We searched for the strain along [001] under uniaxial stress that brought the transverse strain of Ag3Sn (Pmmn) to -0.348 %, to within 0.070 %, using PBE calculations in VASP. Only a fixed set of settings was available for the simulations: -1.6, -0.8, +0.8 and +1.6 %.

The search began at +1.6 %, which gave -0.670 %. With the current value too low, the search drew on a basic fact: a crystal that is stretched in one direction usually shrinks across it. Following it, the next run was made at -0.8 % and gave 0.322 %.

According to a linear estimate from the last two points, the target lay at about +0.82 %. The run at +0.8 %, the nearest setting, gave -0.322 %. That was close enough to -0.348 %, and the search ended after three runs.